For Ta5NbC2N4 (Cm), we searched for the strain along [001] under uniaxial stress that brings the volume per atom to 11.96 Å³, allowing a deviation of 0.01 Å³, using PBE as implemented in VASP. Runs are available at -1.5, 0, +1.5 and +3 % and at no other settings.

Our first calculation was done at 0 %. It yields 11.78 Å³. The value so far is too low. Since stretching a crystal usually gives it more volume, the next run moved to +1.5 %, which gave 11.87 Å³. Following a straight line through the two most recent runs, we expect the target around +3.0 %. At +3 %, the nearest available setting, we obtain 11.96 Å³. This is within the tolerance of the target value, so the search ends here after three runs.